# The volume per atom of KNi2Se2 (I4/mmm) as a function of biaxial strain in the (001) plane

The question here concerns KNi2Se2 (I4/mmm): for what biaxial strain in the (001) plane is its volume per atom equal to 20.033 Å³, within 0.030 Å³? I address it with PET-MAD-S 1.6, as implemented in UPET 0.3.1. The available data are limited to the settings -2, -1, 0, +1 and +2 %.

A first calculation at −2 % yields 19.784 Å³.

The search has so far produced a value that is too low. As stretching a crystal usually gives it more volume, the setting to try next is 0 %. Its result is 20.038 Å³. The result falls within the tolerance, and two runs were enough to reach it.